The aim is the strain along [0001] under uniaxial stress at which LaAgO2 (R-3m) has a mean nearest-neighbour distance of 2.1319 Å, to within 0.0020 Å. Calculations use PBEsol in VASP 6.6.1. The available settings are -2, -1, 0, +1 and +2 %. No other setting can be run.

Starting at 0 %, the result is 2.1151 Å. It is known that stretching a crystal usually moves its atoms apart. Because the current value is too low, the next run used +1 % and obtained 2.1230 Å. A linear estimate puts the target at roughly +2.1 %, so the next run is at +2 %, the closest setting. It gives 2.1313 Å. This is within the tolerance. The search is complete after three runs.